Finding the share of O replaced by C that gives SiO2 (P4_12_12) the wanted lattice parameter c

Here we search for the share of O replaced by C that gives SiO2 (P4_12_12) a lattice parameter c of 7.0204 Å, within 0.0100 Å. Each run is a calculation with PBEsol in the unnamed code. We can only run the calculations at the following settings: 0, 3.12, 6.25 and 12.5 %. Values in between are not available.

We start at 3.12 % and get 7.0774 Å. Since the value is too high and we do not yet know which way to go, we add a run at 6.25 %, which gives 7.1325 Å. Moving in this direction made things worse, so next we try 0 %, on the other side, and get 7.0162 Å. This falls within the tolerance, so the search is finished. Interpolating between the runs, the value would be exactly 7.0204 Å at about 0.21 %.

Below you will find all of the runs above, listed in the order in which they were done.

<table>
<tr><th>share replaced (%)</th><th>c (Å)</th></tr>
<tr><td>3.12</td><td>7.0774</td></tr>
<tr><td>6.25</td><td>7.1325</td></tr>
<tr><td>0</td><td>7.0162</td></tr>
</table>